Calculations with r2SCAN, run in VASP 6.6.1, are used here to find the biaxial strain in the (010) plane that brings the volume per atom of KTaCu2Se4 (Ama2) to 25.92 Å³ within 0.06 Å³. The calculations can only be run at a fixed set of settings: -2, -1, 0, +1 and +2 %.

At 0 %, the starting point, the result is 26.28 Å³. It is well established that stretching a crystal usually gives it more volume. Given that the current value is too high, -1 % is the natural next choice, and it yields 25.96 Å³. This lands close enough to the target of 25.92 Å³, and the search stops there.